# The biaxial strain in the (010) plane at which Ba2ZnBi2 (Ibam) reaches a target in-plane stress

The question here is which biaxial strain in the (010) plane gives Ba2ZnBi2 (Ibam) an in-plane stress of 1.52 GPa, within 0.20 GPa. We calculate the in-plane stress with MACE-MPA-0, using MACE 0.3.16. Our runs are limited to the settings -3, -1.5, +1.5 and +3 %.

The search starts at -3 %, where the result is -2.21 GPa. The current value is too low, and more stretching needs more tensile stress. The next setting is therefore -1.5 %. It returns -1.02 GPa. A straight line through the last two runs reaches the target at about +1.7 %. The nearest available setting is +1.5 %, which gives 0.84 GPa. The last two runs suggest, by a straight line, that the target lies at about +2.6 %. We therefore run at +3 %, the closest available choice, and get 1.51 GPa. The result falls within the tolerance, so no further run is needed.